The aim is to establish, by PBEsol calculations in VASP 6.6.1, the strain along [001] under uniaxial stress at which the uniaxial stress of YIr2Si2 (P4/nmm) equals 3.92 GPa to within 0.40 GPa. Runs are limited to -2.4, -1.2, +1.2 and +2.4 %, and no intermediate settings are available.

At -2.4 % the result is -4.69 GPa. The result stands too low, and more stretching needs more tensile stress. On that basis +1.2 % is chosen next and gives 2.15 GPa.

On a linear estimate the target lies at roughly +2.1 %, so the next run was at +2.4 %. It gives 4.18 GPa. The result is within tolerance of the target of 3.92 GPa, and the search closes here.